At which biaxial strain in its plane does the mean nearest-neighbour distance of Sb2TeSe2 (single layer) reach 2.941 Å, within 0.002 Å? This is determined by calculations with PBE in GPAW 26.7.0. Only the settings -1.5, 0, +1.5 and +3 % are available for calculation.

The search begins at 0 %, which gives 2.926 Å. The value so far is too low. Since stretching a crystal usually moves its atoms apart, the next setting was taken on the side this indicates: +3 %, which gave 2.955 Å. A straight line through the last two runs reaches the target at about +1.6 %. The nearest available setting, +1.5 %, gives 2.940 Å. This falls within the tolerance, so no further settings were tried.